Task: find the biaxial strain in the (001) plane at which the mean nearest-neighbour distance of EuNi2As2 (I4/mmm) reaches 2.546 Å within 0.001 Å, using SevenNet-l3i5 calculations in SevenNet. Only the settings -1.6, -0.8, 0, +0.8 and +1.6 % are available for runs.

The run at 0 % comes out at 2.539 Å. The current value is too low. As stretching a crystal usually moves its atoms apart, +1.6 % is the setting to try next. It gives 2.554 Å. The last two runs, joined by a straight line, point to about +0.75 %. At +0.8 %, the closest available, the result is 2.546 Å. This is within the tolerance of the target, so the search ends.